Dependence of the strain normal to the plane of GaAlN2 (P4/mmm) on biaxial strain in the (001) plane

At which biaxial strain in the (001) plane does the strain normal to the plane of GaAlN2 (P4/mmm) equal 1.6 %, within 0.2 %? PBEsol+D3 calculations in SIESTA are used to answer this. Runs are available at -2.4, -1.2, +1.2 and +2.4 % and at no intermediate or further settings.

Starting at −1.2 %, the calculated value is 1.0 %. It is known that a crystal that is stretched in a plane usually gets thinner across it. With the current value too low, this points to −2.4 % as the next setting. The run gave 2.0 %. No available setting meets the target. The neighbouring settings −2.4 % and −1.2 % give results on either side of 1.6 %, both outside the tolerance. −2.4 % comes closest with 2.0 %, and linear interpolation places the target at about −1.9 %.